The effective electron mass of crystals of space group P-3m1 and a search for a target value

Our candidates are 11 crystals of space group P-3m1. The goal is an effective electron mass of 0.16 mₑ, within 0.01 mₑ. Each calculation uses vdW-DF-C09 in SIESTA 5.4.2 and covers one crystal.

First, the band gap of every candidate. Earlier calculations give these values:

\begin{tabular}{lr}
\hline
candidate & band gap (eV) \\
\hline
Sc2GeSb2Se7 & 0.48 \\
Mg3P2 & 1.17 \\
Cs3Sn2PbBr9 & 0.55 \\
Al2GaInO6 & 2.47 \\
Sc2GaInO6 & 2.00 \\
Sc2Zn2S5 & 1.23 \\
Y2GaInO6 & 1.09 \\
MgPb2TeSe2 & 0.51 \\
Cs3SnPb2Br9 & 0.94 \\
Ag2PbS2 & 0.30 \\
Lu2GaInO6 & 0.99 \\
\hline
\end{tabular}

Among crystals of space group P-3m1, a larger band gap mostly goes with a larger effective electron mass, according to earlier results. That helps us pick the next candidate.

Our first calculation is for Sc2GaInO6. It gives 0.28 mₑ. Too high. The next candidate should have a smaller band gap. We choose Y2GaInO6, whose band gap is 1.09 eV, and get 0.22 mₑ. The result is too high. We move to a smaller band gap and take Cs3Sn2PbBr9 (0.55 eV). It gives 0.11 mₑ. Using a straight line through the last two results, we aim for a band gap near 0.80 eV. The best match left is Cs3SnPb2Br9, at 0.94 eV. It gives 0.15 mₑ. That is close enough to 0.16 mₑ. This crystal is the one we wanted.